**Searching among crystals that contain arsenic for a crystal with a chosen shear modulus**

Target for this search: a shear modulus of 98.30 GPa, within 2.00 GPa, among 13 crystals that contain arsenic. Candidates are calculated in turn with PET-OMAD-S in UPET 0.3.1. Listed here is mean nearest-neighbour distance for the candidates, as found in earlier calculations.

| candidate | mean nearest-neighbour distance (Å) |
|---|---|
| Ga2In2SbAs3 (Cm) | 2.532 |
| SrBiAsS6 (P312) | 2.463 |
| B3SbAsP (Cm) | 2.021 |
| B3Sb2As (P3m1) | 2.169 |
| GaAl3As4 (I-42m) | 2.458 |
| In5SbAs4 (Imm2) | 2.653 |
| Al6AsP5 (P3m1) | 2.374 |
| In6As5P (P3m1) | 2.613 |
| LiZnAs (half-Heusler) | 2.546 |
| AlGa3SbAs3 (Pmm2) | 2.487 |
| MgZnGe2As4 (I-4) | 2.461 |
| Al2InAs3 (Imm2) | 2.482 |
| Al2In2SbAs3 (Fmm2) | 2.539 |

For crystals that contain arsenic, earlier results indicate that shear modulus mostly falls where mean nearest-neighbour distance is larger. The search uses this to pick candidates.

For the first candidate, LiZnAs, the shear modulus comes out at 41.46 GPa.

The value lies below the target. A candidate with a smaller mean nearest-neighbour distance is needed. B3SbAsP, at 2.021 Å, gives 98.13 GPa.

With this result the crystal that was looked for has been found.